Which pressure gives LiTa2AgO6 (Cmmm) a lattice parameter c of 3.9481 Å within 0.0020 Å? Calculations with CHGNet 0.3.0 in the chgnet package answer this. No settings other than 0, 2, 4 and 6 GPa can be run.

At 0 GPa, the first calculation yields 3.9836 Å. Because pressure usually shortens the lattice parameters, a value that is too high points to 2 GPa as the next setting. That run gives 3.9708 Å. A linear estimate from the last two points gives about 5.5 GPa. The closest setting available, 6 GPa, gives 3.9486 Å. That matches the target of 3.9481 Å within the tolerance, and the search stops here.